**Finding the pressure that gives VAl3 (I4/mmm) a chosen mean nearest-neighbour distance**

This search looks for the pressure that gives VAl3 (I4/mmm) a mean nearest-neighbour distance of 2.552 Å, to within 0.003 Å. Each run is an LDA calculation in SIESTA 5.4.2. The possible settings are 0, 3, 6 and 12 GPa. Values between them were not calculated.

The first run, at 0 GPa, gives 2.620 Å. The result so far was too high. Since pressure usually brings the atoms closer together, the next run used 6 GPa. It gave 2.585 Å. A linear estimate from the last two runs puts the target near 11.7 GPa. The closest setting is 12 GPa, which gives 2.554 Å. This is close enough to the target. The search took three runs in all.